Si6GeSn (P-42m): pressure required for a given lattice parameter a

The pressure is sought at which Si6GeSn (P-42m) has a lattice parameter a of 5.622 Å (tolerance 0.002 Å). Runs are done with PBE in the unnamed code. No settings other than 0, 0.5, 1, 1.5 and 2 GPa can be run.

A first run at 0 GPa gives a value of 5.645 Å. The result so far is too high, and pressure usually shortens the lattice parameters. On that basis the search continues with 1 GPa, which returns 5.621 Å. The search ends here, since the result is close enough to the target. Total: two runs.